# Search for a target longitudinal speed of sound among crystals of space group Fm-3m

Which of 14 crystals of space group Fm-3m has a longitudinal speed of sound of 6.393 km/s, within 0.100 km/s? To answer this, the longitudinal speed of sound is calculated for one candidate at a time with SevenNet-0 in SevenNet.

For each candidate, the volume per atom is known from earlier calculations and is given here.

| candidate | volume per atom (Å³) |
|---|---|
| NbVAg2O6 | 12.070 |
| Sr2TiMnO6 | 11.806 |
| Ba2ZrTaO6 | 14.772 |
| ZrTaCl6 | 30.265 |
| CoPt7 | 15.270 |
| TiRuPb2O6 | 12.598 |
| La2VCuS6 | 19.622 |
| Ca2TiMnO6 | 11.298 |
| Ba2TiRuO6 | 13.241 |
| Ba2LaPO6 | 14.357 |
| Ba2CoReO6 | 13.753 |
| Li3Y | 23.672 |
| SrTi2SnO6 | 12.291 |
| BaSrZr2O6 | 15.104 |

Guided by earlier results for crystals of space group Fm-3m, in which a larger volume per atom mostly came with a lower longitudinal speed of sound, the search picks its candidates accordingly.

The first candidate is Ba2LaPO6, with a calculated longitudinal speed of sound of 5.905 km/s.

Too low a result leads to NbVAg2O6, a candidate with a smaller volume per atom (12.070 Å³). The calculation gives 6.367 km/s.

In total two runs were needed to find the crystal that was looked for.